# A target density among crystals that contain lead

The search covers 9 crystals that contain lead and stops at one whose density is 12.46 g/cm³, within 0.30 g/cm³. Calculations use PBEsol in VASP, one candidate per run. The known mean atomic mass of the candidates is as follows.

| candidate | mean atomic mass (u) |
|---|---|
| GeSnPb4C4 (Imm2) | 106.8 |
| CuWPb2S6 (I4/m) | 85.4 |
| SnPb3Se4 (Pmm2) | 132.0 |
| MgAl4PbO8 (F-43m) | 33.4 |
| Cs2Pb2I3Cl3 (P-4m2) | 116.7 |
| Pb6Te2SeS3 (C2/m) | 139.5 |
| CdSnPbTeSe2 (Cm) | 120.6 |
| Au2Pb (cubic Laves) | 200.4 |
| Y4Al2Si4SnPb (P-1) | 70.7 |

Earlier results for crystals that contain lead show that those with a higher mean atomic mass mostly have a higher density. The search uses this to choose the next candidate. Calculation of CuWPb2S6 comes first and gives 7.05 g/cm³. Too low. The next candidate, Pb6Te2SeS3, has a higher mean atomic mass of 139.5 u and gives 8.10 g/cm³. The result lies below the target. Next is Au2Pb, whose mean atomic mass of 200.4 u is higher, and the calculation gives 15.89 g/cm³. The search ends without a match. Based on the results so far and the rule that guided the search, the wanted crystal should have a mean atomic mass between 139.5 u and 200.4 u, but none of the untried candidates falls in this range. The closest result came from Au2Pb, with 15.89 g/cm³.